## Finding the right strain along [0001] under uniaxial stress for a chosen maximum zone-centre phonon frequency without LO shift in GaP (wurtzite)

At which strain along [0001] under uniaxial stress does the maximum zone-centre phonon frequency without LO shift of GaP (wurtzite) reach 378 cm⁻¹, within 1 cm⁻¹? Calculations with PBEsol in VASP can answer this. Runs were possible at a fixed set of settings only. These were -2.4, -1.6, -0.8 and 0 %.

We start at 0 %. The result is 366 cm⁻¹. The search began at an extreme setting. The result came out too low. Only settings on one side can raise it, so -1.6 % is next. The new value is 378 cm⁻¹. The result at -1.6 %, 378 cm⁻¹, is within range of 378 cm⁻¹. So -1.6 % is the answer, after two runs.